The question is which biaxial strain in the (001) plane brings the volume per atom of HfTiO4 (P2_12_12) to 11.22 Å³, within 0.02 Å³. Calculations with PBE in VASP answer it. The available settings are -3, -2, -1 and 0 %. No others can be run.

At 0 %, the first result is 11.45 Å³. So far the result is too high. Since stretching a crystal usually gives it more volume, the next setting is −1 %. It gave 11.34 Å³. A straight line through the last two runs reaches the target near −2.1 %. The nearest available setting is −2 %. It gives 11.23 Å³. The value falls inside the tolerance. The search took three runs in all.